Among 10 crystals that contain mercury, which one has an effective electron mass of 0.57 mₑ? The tolerance is 0.02 mₑ. Candidates are calculated one after another with PBEsol in GPAW 26.7.0. For each candidate, the minimum direct gap is already available from earlier calculations. These values are collected in the following table.

| candidate | structure | minimum direct gap (eV) |
|---|---|---|
| CaHgC2O6 | R-3 | 3.011 |
| Mg5HgSe2S4 | P3m1 | 1.265 |
| MgBeHg2Te4 | P3m1 | 0.319 |
| TiCu2HgS4 | I-42m | 0.478 |
| ZnHg2Te3 | C2 | 0.721 |
| Be2HgSeS2 | Imm2 | 1.200 |
| MgHg2S3 | I-4m2 | 0.526 |
| Zn2BeHgTe4 | C2 | 0.975 |
| Cs2HgI4 | P2_1 | 2.017 |
| K2Hg3Si2S8 | C2 | 2.121 |

Earlier results indicate a rule for crystals that contain mercury. Those with a larger minimum direct gap mostly show a larger effective electron mass. The search relies on this rule.

We start with Mg5HgSe2S4. The calculation gives 0.21 mₑ. Too low, so we move to a larger minimum direct gap. The candidate is Cs2HgI4, at 2.017 eV. The calculation yields 0.42 mₑ. The value is below the target. The next candidate needs a larger minimum direct gap. K2Hg3Si2S8 has 2.121 eV and gives 0.43 mₑ. This is too low. A crystal with a larger minimum direct gap is next: CaHgC2O6, with 3.011 eV. It gives 0.91 mₑ. After four runs, the screening stops without a suitable crystal. The wanted minimum direct gap should lie between 2.121 eV and 3.011 eV, given the results and the rule that guided the search. No candidate left to try falls inside this window. The nearest value came from K2Hg3Si2S8, with 0.43 mₑ.